## The biaxial strain in the (0001) plane at which Li2BrCl (P3m1) has the wanted band gap

Goal: find the biaxial strain in the (0001) plane at which Li2BrCl (P3m1) has a band gap of 5.538 eV (±0.007 eV). All runs used revPBE+D3(BJ) in VASP. Runs are only available at -1, 0, +1 and +2 %.

First run at 0 %, result 5.558 eV. Too high, but one run can't show which way to move. A second run at −1 %: 5.521 eV. −1 % and 0 % sit next to each other and their results straddle 5.538 eV, but both fall outside the tolerance. The nearer one is −1 %, at 5.521 eV. A linear estimate between them gives roughly −0.5 %.